Runs with PBE in Quantum ESPRESSO 7.5 are used to locate the biaxial strain in the (001) plane at which the band gap of CdHg5Te6 (C2) equals 0.691 eV, within 0.005 eV. Only the following settings are open for runs: 0, +1, +2 and +3 %.

At 0 % the first run gives 0.583 eV. The starting setting was the end of the available range, and its value was too low. The search can move in one direction only. Next: +2 %, giving 0.656 eV. A straight line through the last two runs reaches the target at about +3.0 %. Nearest available setting +3 %: 0.689 eV. That meets the target 0.691 eV within tolerance. Search stopped after three runs.